To find a longitudinal speed of sound of 7.7 km/s, within 0.1 km/s, among 10 crystals of three elements, we evaluate the candidates one at a time with PBE in CP2K. The known mean atomic mass of the candidates is collected in the following table.

| candidate | mean atomic mass (u) |
|---|---|
| LiAsSe2 (R-3m) | 59.95 |
| CaZrO3 (cubic perovskite) | 35.86 |
| SnSiO4 (Cmmm) | 35.13 |
| HfPbO3 (cubic perovskite) | 86.74 |
| Ta2CS (R-3m) | 101.49 |
| LaScO3 (P-6m2) | 46.37 |
| LaLuF6 (P2/m) | 53.48 |
| YPd2Si2 (I4/mmm) | 71.58 |
| Ge2PbC3 (P3m1) | 64.75 |
| Al2AsP (R-3m) | 39.96 |

The choice follows a trend from earlier results for crystals of three elements: those with a higher mean atomic mass mostly have a lower longitudinal speed of sound. The first candidate is Al2AsP, and its longitudinal speed of sound is 6.5 km/s. Too low, so we pick a crystal with a lower mean atomic mass. The choice is SnSiO4, at 35.13 u, which gives 7.7 km/s. This meets the target of 7.7 km/s, so this crystal is the one sought.